**Dependence of the phonon-limited hole mobility at 300 K of HfSe2 (CdI2 type) on biaxial strain in the (0001) plane**

A series of r2SCAN+D3(BJ) calculations with VASP was used to identify the biaxial strain in the (0001) plane at which the phonon-limited hole mobility at 300 K of HfSe2 (CdI2 type) comes to 40.3 cm²/(V s), within 3.0 cm²/(V s). For the mobility, the bands were fitted to HSE06 in VASP, and the electron–phonon couplings come from a GGA in Quantum ESPRESSO. Calculations are available only at the following settings: -0.75, 0, +0.75 and +1.5 %.

At 0 %, the calculation gives 86.9 cm²/(V s). The result is too high. Because one run does not reveal the trend, a further calculation at -0.75 % was carried out, giving 108.2 cm²/(V s). A straight line through the last two runs reaches the target at about +1.64 %. The nearest available setting, +1.5 %, gives 42.0 cm²/(V s). With the target of 40.3 cm²/(V s) reproduced within the tolerance, the search is complete.